Target density of states near the Fermi level: a search through crystals of space group Cmcm

Aim of this series: pick out, from 12 crystals of space group Cmcm, a crystal with a density of states near the Fermi level of 0.69 states/eV per atom within 0.03 states/eV per atom, calculating one candidate at a time with AM05 in VASP.

Values of volume per atom from earlier calculations, one per candidate:

| candidate | volume per atom (Å³) |
|---|---|
| Re3B | 12.158 |
| ThPt | 23.823 |
| ThAl | 25.901 |
| Cu2Pt | 12.681 |
| NiCu2 | 10.957 |
| NiB | 7.803 |
| AlCu2 | 12.274 |
| ThRh | 22.342 |
| TiCu2 | 12.866 |
| ThAu | 25.027 |
| Pd | 15.164 |
| Al2Ru | 13.675 |

Previous results for crystals of space group Cmcm had shown that the density of states near the Fermi level was mostly higher where the volume per atom was larger. This was used to pick candidates.

1. The search began with ThAu. Result: 1.03 states/eV per atom.
2. Result too high. Moved to a smaller volume per atom with ThPt (23.823 Å³): 0.69 states/eV per atom.

Its result lay within the tolerance, so this was the crystal looked for. The search ended after two runs.